# Determination of the strain along [010] under uniaxial stress required for a target volume per atom in SnSiO4 (P2)

The volume per atom of SnSiO4 (P2) was calculated with VASP at the PBEsol level for several values of the strain along [010] under uniaxial stress, until a value of 13.732 Å³ was reached within 0.020 Å³. The available settings are restricted to -4.5, -3, -1.5 and 0 %.

A first run at 0 % gave 13.987 Å³. The value obtained so far was too high. Since stretching a crystal usually gives it more volume, the search moved to −1.5 %, which gave 13.855 Å³. The target is reached at about −2.9 % according to a straight line through the last two results. At −3 %, the closest available setting, 13.725 Å³ was found. The target of 13.732 Å³ is thus met within the tolerance, and the search was concluded after three runs.